### Crystals that contain tin and the search for a wanted effective electron mass

Which of 11 crystals that contain tin has an effective electron mass of 0.19 mₑ, within 0.02 mₑ? We calculate the effective electron mass with PBE+D3(BJ) in GPAW 26.7.0, one candidate at a time. We take the crystal structures from relaxations carried out beforehand with PBEsol. The table below lists the band gap for every candidate, taken from earlier calculations.

| candidate | structure | band gap (eV) |
|---|---|---|
| Ge3Sn3N8 | R-3m | 0.92 |
| SiGeSn2O8 | I-4 | 1.49 |
| SiGe2SnO8 | Immm | 1.78 |
| Si6GeSnO16 | C2/m | 3.24 |
| MgZnSn2O6 | R3 | 2.04 |
| Si3SnO8 | R3m | 3.23 |
| Al2GeSnO6 | R3 | 1.36 |
| SiGeSn2N4 | Pmc2_1 | 0.62 |
| MgZnGeSnO6 | R3 | 2.44 |
| GeSnSe4 | I-4 | 1.23 |
| Mg2SnH2O5 | Imm2 | 2.44 |

The choice of candidates draws on earlier results for crystals that contain tin: within this group, a larger effective electron mass mostly accompanies a larger band gap.

1. For MgZnSn2O6, our first candidate, the calculation yields 0.24 mₑ.
2. We are above the target and move to SiGeSn2O8, whose band gap of 1.49 eV is smaller. This gives 0.20 mₑ.

This is the crystal the search looks for, and the search ends after two runs.